**The strain along [110] under uniaxial stress at which AlNi3C (Pm-3m) attains a given density**

Calculations with PBEsol in GPAW 26.7.0 serve to find the strain along [110] under uniaxial stress at which the density of AlNi3C (Pm-3m) equals 6.835 g/cm³ within 0.004 g/cm³. Calculations are available only at 0, +1.5, +3 and +4.5 %.

A first calculation at 0 % gives 6.864 g/cm³.

The value so far is too high. Since stretching a crystal usually lowers its density, the next setting is +1.5 %, which gives 6.837 g/cm³.

The result meets the target of 6.835 g/cm³ within the tolerance, so the search stops here.